A crystal with a chosen band gap from among crystals that contain indium

This search covers 11 crystals that contain indium and targets a band gap of 2.136 eV within 0.100 eV. The band gap is calculated for each candidate in turn, with vdW-DF in SIESTA. All structures had been relaxed with PBE before these calculations.

The table below gives the known mean atomic mass of every candidate.

| candidate | mean atomic mass (u) |
|---|---|
| YSc2InN4 (I-4m2) | 43.71 |
| Al5Ga2InN8 (P-42m) | 31.33 |
| NaInO2 (R-3m) | 42.45 |
| AlInSbN (P3m1) | 69.39 |
| Al3InO6 (Cm) | 29.18 |
| NbInO4 (P2_1/c) | 45.29 |
| Ga2In3As4P (R3m) | 81.46 |
| In2AsP (Cm) | 83.88 |
| Sc2AlIn3N6 (P2/m) | 45.45 |
| AlInO3 (I4/mcm) | 37.96 |
| AlInO3 (R-3c) | 37.96 |

Among crystals that contain indium, a higher mean atomic mass has mostly gone with a smaller band gap in earlier results. We use this to pick candidates.

1. Sc2AlIn3N6 comes first, and its band gap is 0.806 eV.
2. The value is too low, and Al3InO6, having a lower mean atomic mass of 29.18 u, is therefore examined. It gives 2.682 eV.
3. A linear estimate from the last two points suggests a mean atomic mass near 33.92 u. Of those left, Al5Ga2InN8, at 31.33 u, comes closest and yields 2.678 eV.
4. The value is above the target. The next candidate should have a higher mean atomic mass. NaInO2 has 42.45 u, and it gives 2.063 eV.

The search ends here, since this crystal is the one that matches 2.136 eV.